**Finding the share of Si replaced by Ge that gives Si3N4 (P6_3/m) a chosen lattice parameter c**

The question is this. At what share of Si replaced by Ge does the lattice parameter c of Si3N4 (P6_3/m) reach 3.0717 Å, within 0.0060 Å? We answer it with PBEsol calculations in Quantum ESPRESSO 7.5. Calculations can be run at 0, 16.7, 66.7, 83.3 and 100 %, and at no other setting.

At 100 %, the starting point, the value is 3.0843 Å. Starting at an extreme setting gave a value that was too high. Only one direction is now open. The next run uses 66.7 % and returns 3.0235 Å.

Somewhere between 66.7 % and 100 % the target is reached. The next run, at 83.3 %, gives 3.0543 Å. Here no setting is good enough. The target, 3.0717 Å, lies between the results for 83.3 % and 100 %, which are neighbours. Both are outside the tolerance. Of the two, 100 % comes closest with 3.0843 Å. Interpolating linearly, the target would be reached at about 93 %.